Calculations with r2SCAN in VASP 6.6.1 are used to find out at which pressure the minimum optical phonon frequency of MgNiBi (half-Heusler) equals 166.24 cm⁻¹, to within 0.60 cm⁻¹. Runs are available only at the following settings: 0, 1, 2 and 3 GPa.

A first run is made at 1 GPa. It gives 158.80 cm⁻¹.

The value is too low. Since one run alone does not tell which direction raises it, a second run follows at 2 GPa, giving 162.70 cm⁻¹.

From the last two runs, a linear estimate puts the target at about 2.9 GPa. The run is made at 3 GPa, the nearest available setting, and gives 166.51 cm⁻¹.

This value matches 166.24 cm⁻¹ within the tolerance, which ends the search.